The question here concerns Li4CuAuSb2 (R3m): for what thickness of a film with (11-20) faces is its mean nearest-neighbour distance equal to 2.652 Å, within 0.002 Å? I address it with PET-MAD-S 1.6, as implemented in UPET. Calculations are available only at the following settings: 4.5, 6.8, 9 and 11.3 Å.

I started the search at 4.5 Å, where the value comes out as 2.617 Å.

I began at one end of the range of settings, and the result there was too low. All remaining candidates lie on the opposite side, so the second run uses 6.8 Å. It gives 2.624 Å.

The last step went in the right direction but not far enough, so I moved further, to 9 Å. This gives 2.647 Å.

That step was in the right direction but too short. The next run, further on at 11.3 Å, gives 2.651 Å.

That is close enough to 2.652 Å, and the search is complete.